This search looked for the biaxial strain in the (001) plane that gave W2MoO9 (Cmmm) a strain normal to the plane of -0.060 %, within 0.010 %. The strain normal to the plane was calculated with PBE, using VASP. The only settings at which runs could be carried out were -1, -0.5, +0.5 and +1 %.

A first run was made at -1 %. It gave 0.118 %.

At this point the value was too high. From physics, a crystal that is stretched in a plane usually gets thinner across it. Following this, -0.5 % was run next and gave 0.059 %.

A linear estimate based on the last two runs gave about +0.51 %. The run at the nearest available setting, +0.5 %, gave -0.059 %.

As this was close enough to -0.060 %, the search was finished.